Locating a wanted lattice parameter a among crystals of space group P31m that contain selenium

The task in this entry is to find, among 8 crystals of space group P31m that contain selenium, one whose lattice parameter a is 8.001 Å within 0.050 Å. Each candidate is calculated separately with PET-OMat-S in UPET 0.3.1.

I list the candidates with their mean atomic mass, which is known in advance.

| candidate | mean atomic mass (u) |
|---|---|
| Cd6Te5Se | 115.95 |
| Zn6SeS5 | 52.63 |
| Hg3SeS2 | 124.14 |
| Cd3SeS2 | 80.05 |
| Cd12Te2SeS9 | 82.15 |
| Zn3Pb3TeSe3S2 | 103.86 |
| Pb3SeS2 | 127.45 |
| Zn3SeS2 | 56.54 |

The choice is guided by a trend seen earlier for crystals of space group P31m that contain selenium. Where the mean atomic mass is higher, the lattice parameter a is mostly larger as well. For Zn3SeS2, the first candidate, the result is 6.784 Å. Too low. I therefore pick Zn3Pb3TeSe3S2, whose mean atomic mass is higher at 103.86 u, and obtain 7.164 Å. The result stays under the target, so the next candidate should have a higher mean atomic mass. For Pb3SeS2, with 127.45 u, I get 8.813 Å. A linear estimate from the last two results places the target near a mean atomic mass of 115.83 u. The closest remaining candidate is Cd6Te5Se (115.95 u). It gives 8.021 Å. This crystal meets the target of 8.001 Å, so the search ends here.